A search among crystals of four elements for a given band gap

Which of 9 crystals of four elements has a band gap of 2.65 eV, within 0.20 eV? The band gap is calculated for one candidate at a time, with HSE06 in VASP 6.6.1. These calculations start from structures relaxed with a different method, PBE. All candidates have a known mean atomic mass. The table gives these values.

| candidate | structure | mean atomic mass (u) |
|---|---|---|
| NaCu3SO | R3m | 43.6 |
| Zr2HfGeS8 | P-4m2 | 57.5 |
| Al3GaIn4O12 | R3 | 40.1 |
| Ba2ZnSO6 | Fm-3m | 46.8 |
| Li2ZnCdAs2 | P-4m2 | 56.9 |
| Cs2AgAsCl6 | Fm-3m | 66.1 |
| ZrHf2TiN4 | Pmm2 | 69.0 |
| Li2HIO | Pnma | 31.6 |
| Li2TaNbO6 | C2 | 38.4 |

Earlier results for crystals of four elements show a trend. Those with a higher mean atomic mass mostly have a smaller band gap. We use this to guide the choice.

We start with Al3GaIn4O12, which gives 3.75 eV.

Since the value is too high, we move to a higher mean atomic mass. The candidate is Ba2ZnSO6 (46.8 u), which gives 1.17 eV.

Joining the last two results by a straight line points to a mean atomic mass near 43.0 u. NaCu3SO is nearest among those left, with 43.6 u, and gives 3.26 eV.

The search ends without a match. From the results so far and the search rule, the wanted crystal should have a mean atomic mass between 43.6 u and 46.8 u. No untried candidate lies in that range. The closest result was that of NaCu3SO, at 3.26 eV.